**Screening crystals that contain sulfur for a target volume per atom**

Goal: find one of 12 crystals that contain sulfur with a volume per atom of 24.15 Å³, within 0.80 Å³. Candidates are calculated one by one with PBE in VASP 6.6.1. Known mean atomic mass of each candidate:

```
candidate	structure	mean atomic mass (u)
Be2S	P-4m2	16.7
Zr2S	Immm	71.5
BeS	Cmcm	20.5
ScSb3S	R3	88.5
Sn3PbS4	Cm	86.4
Cd4SeS3	P4/mmm	78.1
CdZnS2	I-42d	60.5
Cs3Ge2S3	R-3m	80.0
Li2BeS3	P-3m1	19.8
Sn3S5	R32	64.6
TiAsS3	R3c	43.8
Be2S5	C2	25.5
```

The choice follows a trend seen in earlier results for crystals that contain sulfur. When the mean atomic mass is higher, the volume per atom is mostly larger too.

Candidate 1 is Li2BeS3, with a result of 14.30 Å³. Too low. We pick a candidate with a higher mean atomic mass, CdZnS2 (60.5 u). The result is 23.00 Å³. By a straight line through the last two points, the target lies at a mean atomic mass near 65.9 u. We pick Sn3S5, with 64.6 u. It gives 33.82 Å³. After three runs, the search stopped without a hit. The expected range for the mean atomic mass is 60.5 u to 64.6 u. This follows from the results and the rule used to pick candidates. No untried candidate is inside this range. The best result was 23.00 Å³, for CdZnS2.